The volume per atom of MgSn5O6 (P4mm) depends on the biaxial strain in the (001) plane. We seek the setting that gives 17.219 Å³, within 0.020 Å³, using calculations with PBE+D3(BJ) in VASP. Calculations are available only at the following settings: -1.5, -0.75, 0, +0.75 and +1.5 %.

The calculation at 0 %, our starting point, gives 17.347 Å³. Because stretching a crystal usually gives it more volume, a result that is too high tells us on which side of the current setting to look. The next run uses -0.75 % and yields 17.221 Å³. This value is close enough to 17.219 Å³, and the search is complete after two runs.